**On the biaxial strain in the (001) plane required for a given maximum zone-centre phonon frequency without LO shift of TiRu (CsCl type)**

The task is to find the biaxial strain in the (001) plane at which the maximum zone-centre phonon frequency without LO shift of TiRu (CsCl type) reaches 213.0 cm⁻¹, within 0.5 cm⁻¹. This is answered by calculations with MACE-MPA-0 in MACE 0.3.16. The settings for which runs can be made are limited to -0.5, 0, +0.5 and +1 %. Values between or beyond these cannot be calculated.

A first run is made at 0 %. It gives 209.1 cm⁻¹. The value is too low, but the direction in which to move is not yet known. A second run is therefore made at +0.5 %, giving 205.7 cm⁻¹. Drawing a straight line through the last two points puts the target near −0.57 %. The next run is therefore made at −0.5 %, the nearest available setting, and gives 212.9 cm⁻¹. This result is acceptable within the tolerance, which ends the search.